## Search for the pressure that gives Si7PbC8 (P3m1) a target volume per atom

At which pressure does Si7PbC8 (P3m1) have a volume per atom of 11.1 Å³? A deviation of up to 0.1 Å³ is accepted. The search uses PET-OMat-S calculations run in UPET 0.3.1. The set of accessible settings is limited to 0, 5, 10 and 20 GPa.

The first run is made at 0 GPa. It gives 11.4 Å³. The last result was too high. It follows from physics that pressure lowers the volume per atom. The search accordingly proceeds to 10 GPa. The run gives 10.8 Å³.

A straight line through the last two runs reaches the target at about 5.0 GPa. The nearest available setting is 5 GPa. It gives 11.1 Å³. The tolerance is met. The search concludes with three runs in total.